The target is a lattice parameter a of 2.929 Å for AlCuRuW (Pmmm), to within 0.001 Å. The setting varied is pressure, and each run uses MACE-MPA-0 in MACE. Calculations are available only at the following settings: 0, 2.5, 5 and 7.5 GPa.

Starting at 0 GPa yields 2.935 Å. Given that pressure usually shortens the lattice parameters, and that the present result is too high, the search continues with 2.5 GPa. The value there is 2.928 Å. The search is complete after two runs, since the result lies within the tolerance. For exactly 2.929 Å, interpolating between runs gives a setting of about 2.14 GPa.